This section follows a search for the share of Se replaced by Te that brings the in-plane Young's modulus of GaInSe2 (single layer) to 50.9 N/m, with a tolerance of 0.6 N/m, based on PET-MAD-S 1.6 runs in UPET. Runs are available at 0, 25, 50, 75 and 100 % and at no other settings, which means the setting in question can only be one of these.

At 0 %, the first value obtained is 59.7 N/m. The first run sat at one end of the available settings, and its value came out too high. That left settings on one side only, so the search moved to 50 %, which gave 52.3 N/m. Since the step was in the right direction yet too small, the next setting, 75 %, lies further on. It gives 50.8 N/m. Since the value is within the tolerance, the search ends at this run, having used three runs in total. An interpolation between the runs places the exact value of 50.9 N/m at roughly 73.3 %.

Taken together, the runs described above are summarized below in the order of their execution.

```
share replaced (%)	in-plane Young's modulus (N/m)
0	59.7
50	52.3
75	50.8
```